### Screening crystals of four elements by Debye temperature

The aim is to find, among 9 crystals of four elements, one with a Debye temperature of 486.24 K, within 10.00 K. Candidates are calculated one by one with SevenNet-0 in SevenNet. Known mean atomic masses of the candidates:

```
candidate          mean atomic mass (u)
ZnInNiSb (P3m1)                   90.16
CsTlPb2F6 (R3)                    86.57
NaNb2AgO6 (R3)                    41.27
ZrHfTi6N8 (Amm2)                  41.81
HfTiNb2O8 (Pm)                    45.01
Sn4Te2SeS (C2/m)                 105.13
ZnCd4Te4Se (R3m)                 110.44
Cu4SiSnO8 (C2/m)                  37.78
Sc2Al2GaP5 (Imm2)                 36.85
```

Within crystals of four elements, earlier results indicate that the Debye temperature is mostly lower where the mean atomic mass is higher. This guides which candidate comes next.

The search starts with ZrHfTi6N8, which gives 655.83 K. Too high, so the search moves to a higher mean atomic mass and takes CsTlPb2F6 (86.57 u), which yields 145.31 K. A lower mean atomic mass should raise the result, so HfTiNb2O8 (45.01 u) follows and gives 479.54 K. That matches the target of 486.24 K, so this is the crystal sought. The search ends after three runs.